### Adjusting the biaxial strain in the (11-20) plane to obtain a chosen volume per atom for CdPbSeS (R3m)

At which biaxial strain in the (11-20) plane does the volume per atom of CdPbSeS (R3m) come to 24.100 Å³, within 0.040 Å³? This question is answered here with PBEsol calculations in VASP. Only the settings 0, +1, +2 and +3 % were available for the runs.

I started with a run at 0 %, which gives 23.882 Å³. It is known that stretching a crystal usually gives it more volume. As the current value was too low, this pointed towards +1 %, and that run returned 24.120 Å³.

This value is sufficiently close to the target, and so no further runs were needed. Interpolation between the runs places exactly 24.100 Å³ at roughly +0.92 %.